Which of 9 films that contain tin has a work function of 4.300 eV, within 0.040 eV? To answer this, the work function is computed with PBE, using the unnamed plane-wave code, for one candidate at a time. From earlier calculations, the mean nearest-neighbour distance is known for every candidate. The values are shown below.

```
candidate           crystal structure                     film  mean nearest-neighbour distance (Å)
LiNi2Sn(110)                  Heusler                    4.2 Å                                2.530
TaSi2SnC2(11-20)                 P3m1                    9.3 Å                                2.038
AuPtSn4Pb4(010)                     –  12 Å, Pb at the surface                                2.846
Ba4CdHgSn2(10-10)                R-3m                    5.2 Å                                3.428
Si2Ge3Sn2C(010)                    Cm                    7.8 Å                                2.235
Au9HgSn2(100)                      C2                   13.2 Å                                2.833
NbSn2(010)                       Fddd                    9.9 Å                                2.824
ScAuSn(110)              half-Heusler                   11.5 Å                                2.781
Ni2Cu2Ag2AuSn(110)                  –   9 Å, Au at the surface                                2.600
```

Earlier results for films that contain tin indicate that the mean nearest-neighbour distance and the work function mostly move in opposite directions. Candidates with a larger mean nearest-neighbour distance are therefore expected to have a smaller work function.

The calculation for LiNi2Sn(110), the first candidate, gives 3.826 eV. This is too low, so the next candidate should have a smaller mean nearest-neighbour distance: Si2Ge3Sn2C(010), with 2.235 Å. It gives 4.279 eV. This crystal meets the target of 4.300 eV within the tolerance, and the search ends after two runs.